**RbLiO (Pnma): finding the share of Rb replaced by Na that gives the wanted volume per atom**

We look for the share of Rb replaced by Na at which the volume per atom of RbLiO (Pnma) reaches 13.531 Å³, within 0.700 Å³, and answer this with PBEsol calculations in VASP 6.6.1. We restrict the search to 0, 25, 50, 75 and 100 %, since the setup allows runs at these settings only.

The first run, at 50 %, gives 15.703 Å³.

Too high so far. To learn which way to go, we add a run at 25 %, which gives 15.723 Å³.

That step moves away from the target. We therefore try 75 %, on the other side, and get 12.264 Å³.

The target of 13.531 Å³ lies between the results for 50 % and 75 %, two neighbouring settings, but neither result falls within the tolerance. The closest is 75 %, with 12.264 Å³. A straight line between the two results reaches the target at about 66 %.